Tuning the mean nearest-neighbour distance of Si (R-3) by varying the share of Si replaced by Sn

The question was at which share of Si replaced by Sn Si (R-3) would have a mean nearest-neighbour distance of 2.49 Å, to within 0.02 Å. Calculations with PBEsol in VASP were used to answer it. We were able to run the calculations at 0, 25, 50, 75 and 100 % and at no other settings.

The first run, at 25 %, gave 2.42 Å.

The value was below the target. Since one run could not show the direction, a second run was made at 0 %, which gave 2.36 Å.

The last two runs, joined by a straight line, pointed to about 54 %. Since the nearest available setting was 50 %, the run was made there. It gave 2.49 Å.

This result was close enough to the target of 2.49 Å, and the search was stopped after three runs.